This entry searches for the biaxial strain in the (001) plane at which the volume per atom of HfTiB2 (P2_1/m) is 11.91 Å³, allowing 0.02 Å³. PBE calculations in Quantum ESPRESSO supply the values. For reference, the settings that can be run are -1, -0.5, 0, +0.5 and +1 %. Values in between cannot be computed directly.

First run: at −1 %, the value is 11.75 Å³. So far the result is too low. It is known that stretching a crystal usually gives it more volume. That points to 0 % as the next setting, and it gives 11.92 Å³. The result is within the tolerance, so no further runs are needed. The search took two runs in total.